Which of 10 crystals that contain selenium has an elastic constant C11 of 121.44 GPa, within 6.00 GPa? The elastic constant C11 is calculated with r2SCAN+D3(BJ)-ATM in the unnamed plane-wave code, one candidate at a time. Below are the candidates with their volume per atom, taken from earlier calculations.

```json
[
  {"candidate": "SnSeS (P3m1)", "volume per atom (Å³)": 24.86},
  {"candidate": "InSe (R3m)", "volume per atom (Å³)": 29.75},
  {"candidate": "WMoSe2S2 (P-6m2)", "volume per atom (Å³)": 19.44},
  {"candidate": "RuSe2 (Pa-3)", "volume per atom (Å³)": 17.57},
  {"candidate": "MoTeSe (R3m)", "volume per atom (Å³)": 23.09},
  {"candidate": "GeSeS (P3m1)", "volume per atom (Å³)": 21.51},
  {"candidate": "Ga3InTe2Se2 (P3m1)", "volume per atom (Å³)": 28.83},
  {"candidate": "Zn2SeS (P-4m2)", "volume per atom (Å³)": 20.87},
  {"candidate": "MgZnSeS (P3m1)", "volume per atom (Å³)": 22.52},
  {"candidate": "GaSe (P6_3/mmc)", "volume per atom (Å³)": 24.77}
]
```

The choice is guided by earlier results. For crystals that contain selenium, a larger volume per atom mostly means a lower elastic constant C11.

The search begins with Ga3InTe2Se2. The result is 77.86 GPa.

Below target. We move to a smaller volume per atom and calculate SnSeS, at 24.86 Å³. This gives 120.75 GPa.

This crystal is the one we were looking for. The search ends after two runs.